Finding the strain along [010] under uniaxial stress that gives Sn3Te2Se (C2/m) the wanted mean nearest-neighbour distance

The task is to find out at which strain along [010] under uniaxial stress the mean nearest-neighbour distance of Sn3Te2Se (C2/m) equals 3.0773 Å, within 0.0007 Å, using calculations with PBEsol in CP2K. Only the settings -1.6, -0.8, 0, +0.8 and +1.6 % can be used for the runs, so we have to pick from this list.

We start at 0 % and get 3.0804 Å. The current result is too high. We can use what we know, namely that stretching a crystal usually moves its atoms apart, to pick −1.6 % as the next setting. It gives 3.0738 Å. If we draw a straight line through the last two results, it hits the target at about −0.75 %. We run the nearest available setting, −0.8 %, and get 3.0771 Å. We have hit the target of 3.0773 Å closely enough, so no more runs are needed. In total the search took three runs.